Using r2SCAN in VASP, the density of states near the Fermi level is calculated for one candidate after another, in order to find which of 8 crystals of space group Cmmm that contain tantalum reaches 1.619 states/eV per atom within 0.010 states/eV per atom. Before these calculations, the structures were relaxed with PBEsol.

For each candidate, the already known mean atomic mass is listed below.

```
candidate,mean atomic mass (u)
TaSnS4,71.32
TiTaO4,48.80
TaAlCo,88.95
TiTa,114.41
Ta2Nb2CN3,75.22
TaMnGa2,93.83
TaMo,138.45
TaWO4,71.46
```

Since earlier results for crystals of space group Cmmm that contain tantalum show that a higher mean atomic mass mostly accompanies a higher density of states near the Fermi level, this relation serves as a guide in choosing among the candidates.

For TaSnS4, the first candidate, the calculation gives 0.259 states/eV per atom. As the value falls short of the target, the next candidate should have a higher mean atomic mass. This is TiTa, at 114.41 u, which gives 1.621 states/eV per atom. This crystal is therefore the one sought, and the search ends.